**Screening crystals that contain sodium for a target band gap**

We search 11 crystals that contain sodium for a band gap of 2.04 eV, allowing 0.10 eV. The candidates are calculated one after another with LDA, using ABINIT 10.8.3.

We begin from earlier calculations, which give the following mean nearest-neighbour distance for the candidates.

\begin{tabular}{lrr}
\hline
candidate & structure & mean nearest-neighbour distance (Å) \\
\hline
NaNbO3 & R3m & 2.01 \\
NaLiTa2O6 & Cmmm & 2.04 \\
Na2S & antifluorite & 2.77 \\
NaCoO2 & R-3m & 1.99 \\
Na4SeS & P4/mmm & 2.80 \\
Na2AuSn & F-43m & 2.96 \\
NaLi2Bi & Heusler & 2.94 \\
Na5Mg & P-62m & 3.44 \\
NaLi2Sb & Heusler & 2.88 \\
NaH & rock salt & 2.35 \\
NaF & rock salt & 2.25 \\
\hline
\end{tabular}

In crystals that contain sodium, as earlier results show, the band gap is mostly smaller where the mean nearest-neighbour distance is larger. This points to which candidate to take. The first candidate is NaLi2Bi, with a band gap of 0.33 eV. This is too low, so the next candidate should have a smaller mean nearest-neighbour distance: NaH, with 2.35 Å. It gives 3.55 eV. A linear estimate based on the last two results points to a mean nearest-neighbour distance of about 2.63 Å. We take Na2S, whose mean nearest-neighbour distance of 2.77 Å is closest among those left, and get 2.48 eV. Too high. A larger mean nearest-neighbour distance should help, so the next candidate is NaLi2Sb, with a mean nearest-neighbour distance of 2.88 Å. It gives 0.65 eV. The linear estimate from the last two results is a mean nearest-neighbour distance of about 2.80 Å. Of the crystals left, Na4SeS, at 2.80 Å, is nearest, and it gives 2.20 eV. We can now state the result of the search. Based on what has been computed and on the rule that directed the choices, the mean nearest-neighbour distance we are looking for lies between 2.80 Å and 2.88 Å. No untried candidate falls within these limits. The closest result remains that of Na4SeS, at 2.20 eV.